Steering the density of BaSrRu2O6 (P4/mmm) with the strain along [110] under uniaxial stress

The density of BaSrRu2O6 (P4/mmm) should come to 6.69 g/cm³, within 0.01 g/cm³. The question is which strain along [110] under uniaxial stress achieves this, and SevenNet-0 calculations in SevenNet 0.13.0 settle it. The calculations could be run only at -2, -1, 0, +1 and +2 %.

At +1 %, the first calculation yields 6.65 g/cm³. The value stands too low at this point. Because stretching a crystal usually lowers its density, the right move is clear. The search goes to -1 %. There it finds 6.69 g/cm³. It lies within the tolerance of the target. No further run is needed.